The task: find the share of Si replaced by Sn at which Si3Ge3N8 (Pm) has a lattice parameter a of 8.238 Å, give or take 0.040 Å. Each trial is a MACE-MPA-0 calculation run in MACE. The available settings are limited to 0, 33.3, 66.7 and 100 %.

We start at 0 %. The result is 7.846 Å. We began at one end of the range and got a value below the target. The search can only continue in one direction now. Trying 66.7 % gives 8.368 Å.

With the target between the values at 0 % and 66.7 %, we choose 33.3 % next. This gives 8.143 Å. Settings 33.3 % and 66.7 % sit next to each other and bracket the target of 8.238 Å, but both results fall outside the tolerance. So there is no setting to report, only the closest one, 33.3 %, which gives 8.143 Å. Interpolating linearly between the two gives an estimate of about 47 %.

Here is the complete list of runs, in the order in which they were done.

| share replaced (%) | a (Å) |
|---|---|
| 0 | 7.846 |
| 66.7 | 8.368 |
| 33.3 | 8.143 |